Calculations with LDA in the unnamed code serve to establish the uniaxial strain along z at which WC (P-6m2) attains a volume per atom of 9.88 Å³, within 0.02 Å³. The available runs are restricted to the settings -3, -2.5, -2, -1.5, -1, -0.5, 0, +0.5, +1, +1.5, +2, +2.5 and +3 %.

Starting at +1.5 %, the calculation returns 10.28 Å³. It is known that stretching a crystal usually gives it more volume. With the present value too high, the appropriate next setting is 0 %, and it gives 10.13 Å³. From the last two runs, a linear estimate puts the target at approximately -2.50 %. The next run is therefore at -2.5 %, the nearest setting available, and gives 9.87 Å³. The value is within the tolerance of the target, so the search stops here, after three runs in total.

All calculations are collected in the following table, in order of execution.

| strain (%) | volume per atom (Å³) |
|---|---|
| 1.5 | 10.28 |
| 0 | 10.13 |
| -2.5 | 9.87 |